Target: a density of states near the Fermi level of 1.419 states/eV per atom, within 0.030 states/eV per atom, among 10 crystals that contain niobium. Candidates are run one by one with PBE in GPAW 26.7.0. Structures were relaxed beforehand with PBEsol.

Already available for all candidates is the mean atomic mass:

```
candidate          mean atomic mass (u)
NbCrMo2N4 (P-6m2)                    49
Ti3Nb3SnSb (R3)                      83
TiNbSiGe (Pmm2)                      60
BaNb2PbO6 (P4mm)                     63
Ti3NbN4 (Pm-3m)                      37
NbMnSi (P-62m)                       59
NbGaC2 (P-3m1)                       47
NbSiC2 (P-3m1)                       36
TaNbCo6 (P-6m2)                      78
NbNi (WC type)                       76
```

Guide for crystals that contain niobium, from earlier results: a higher mean atomic mass mostly comes with a higher density of states near the Fermi level. The search starts with NbCrMo2N4, which gives 0.465 states/eV per atom. That is too low, so a crystal with a higher mean atomic mass is next: Ti3Nb3SnSb, at 83 u. It gives 1.399 states/eV per atom. This crystal is the one looked for, found after two runs.